## Search over biaxial strain in the (001) plane for a target volume per atom in ScAl (CsCl type)

Calculations with PBEsol in Quantum ESPRESSO 7.5 were used to determine at which biaxial strain in the (001) plane the volume per atom of ScAl (CsCl type) comes to 18.79 Å³, within 0.02 Å³. Runs are available at -2.4, -1.2, 0, +1.2 and +2.4 % and at no other settings, which means the setting in question can only be one of these.

At -1.2 %, the first value obtained is 18.56 Å³. It is known that stretching a crystal usually gives it more volume. With the current value too low, this pointed the search toward +1.2 %, and the run there gave 18.79 Å³. This satisfies the tolerance, and the search is complete.